**Which of the crystals that contain selenium meets a set density**

Target: a density of 6.4 g/cm³, within 0.1 g/cm³, from a pool of 11 crystals that contain selenium. Each run covers one candidate, using r2SCAN+rVV10 in the unnamed code. For guidance, the known mean atomic mass of every candidate is listed here.

| candidate | structure | mean atomic mass (u) |
|---|---|---|
| NbMoSeS3 | Pm | 60.7 |
| W4Te5Se3 | Cm | 134.2 |
| ZrSeS | C2/m | 67.4 |
| HgPbSe2 | P-6m2 | 141.4 |
| Pb4Te2SeS | P4/mmm | 149.4 |
| Ti2WTe2Se2S2 | P3m1 | 84.1 |
| Zn5HgTe3Se3 | P3m1 | 95.6 |
| WMo3Te7Se | P3m1 | 120.3 |
| PtSnSe2S2 | C2/m | 89.3 |
| Hf2SeS3 | P3m1 | 88.7 |
| Be4CdSe2S3 | R3m | 40.3 |

For crystals that contain selenium, earlier results mostly pair a higher mean atomic mass with a higher density. Candidates are picked with this in mind.

1. First up is NbMoSeS3: 5.2 g/cm³.
2. Below target, so we choose a higher mean atomic mass. Hf2SeS3 (88.7 u) gives 6.4 g/cm³.

With this result, the crystal that was looked for is found after two runs.